This section shows how the number of layers needed for a minimum direct gap of 1.1 eV in GaInSe2 (P-3m1) can be found by calculation. We accept a deviation of 0.1 eV and use PBEsol+D3(BJ) in GPAW with local orbitals. All structures had been relaxed beforehand, using PBE+D3(BJ). In the present case, a calculation can be run at 1, 2, 3 and 4 layers only.

At 3 layers, the calculated value is 0.8 eV. This is too low. Since a single run does not tell us in which direction to go, we make a second run at 4 layers, which gives 0.7 eV.

Since the last step took us further from the target, we try 2 layers, on the opposite side. The result is 1.1 eV. This lies within the tolerance, and we stop the search at this point.